The question here is which strain along [010] under uniaxial stress brings the mean nearest-neighbour distance of Nb2IrRuO8 (Cmmm) to 2.0113 Å within 0.0010 Å. It is answered with SevenNet-0 calculations in SevenNet 0.13.0. The choice is limited to -3, -1.5, 0, +1.5 and +3 %, because runs were possible only at these settings.

A first run at -1.5 % results in 2.0202 Å. Up to this point the value was too high. It is known that stretching a crystal usually moves its atoms apart, so the search moved to -3 % and obtained 2.0113 Å. This is within the tolerance, so the search ended after two runs.